**Pressure and the Fermi velocity of Li (bcc)**

We seek the pressure for which the calculated Fermi velocity of Li (bcc) equals 8.28 ×10⁵ m/s within 0.01 ×10⁵ m/s. All runs use PBE in Elk. The structures were not relaxed with the method used here but were obtained earlier with PBEsol. The admissible settings are 0, 1, 2 and 3 GPa, and no values between them are computed.

The search starts at 0 GPa. The result there is 8.38 ×10⁵ m/s. An extreme setting was used first, and the value it produced is above the target. Because no setting lies further out, the search proceeds inward to 1 GPa, which gives 8.34 ×10⁵ m/s. The direction was right, but the value is still short of the target. A run further along, at 3 GPa, gives 8.24 ×10⁵ m/s. A straight line through the last two runs reaches the target at about 2.2 GPa. The nearest available setting is 2 GPa, which gives 8.29 ×10⁵ m/s. The target is reached at 2 GPa, with 8.29 ×10⁵ m/s, after four runs in total.